Calculations with LDA in FLEUR MaX-R8.1 serve to establish the biaxial strain in the (001) plane at which BiBrO (P4/nmm) attains a minimum direct gap of 2.035 eV, within 0.010 eV. Before these calculations, all structures were relaxed with PBE+D3(BJ). The available runs are restricted to the settings 0, +0.8, +1.6 and +2.4 %.

The initial run is made at 0 % and gives 2.215 eV. Because the initial run was made at the extreme setting and its value was too high, the search could continue in one direction only. At +0.8 % the value is 2.122 eV. From the last two runs, a linear estimate puts the target at approximately +1.55 %. The next run is therefore at +1.6 %, the nearest setting available, and gives 2.040 eV. This meets the target within the tolerance, and the search is concluded.

The following table summarises every run in the order in which it was carried out.

| strain (%) | minimum direct gap (eV) |
|---|---|
| 0 | 2.215 |
| 0.8 | 2.122 |
| 1.6 | 2.040 |